The question is which biaxial strain in the (11-20) plane brings the density of Hf4C3N (R-3m) to 12.43 g/cm³, within 0.05 g/cm³. Calculations with PET-OMat-S in UPET 0.3.1 answer it. The available settings are limited to -2.4, -1.2, 0, +1.2 and +2.4 %.

The first run, at 0 %, gives 12.86 g/cm³. Current result: too high. Because stretching a crystal usually lowers its density, the search moves to +2.4 %. Result: 12.40 g/cm³. The target is 12.43 g/cm³, and this result is within tolerance. The search ends after two runs. Exactly 12.43 g/cm³ corresponds, by interpolation, to about +2.24 %.